The task is to determine the share of Cs replaced by Rb that brings the static permittivity of CsO (Immm) to 7.7 within 0.1. All runs use PBEsol in VASP 6.6.1. The set of permitted settings is 0, 25, 50, 75 and 100 %. Runs outside this set are not possible.

The search starts at 100 %, which gives 6.1.

The extreme setting used first gave a value below the target, so the search continues on one side only, with 75 %. The result is 6.6.

The last two runs, joined by a straight line, give an estimate of about 20 %. The next run is at 25 %, the nearest setting available, and gives 7.3.

The step was too small. Going further, to 0 %, gives 7.7.

This satisfies the tolerance, so no further runs are needed. Total: four runs.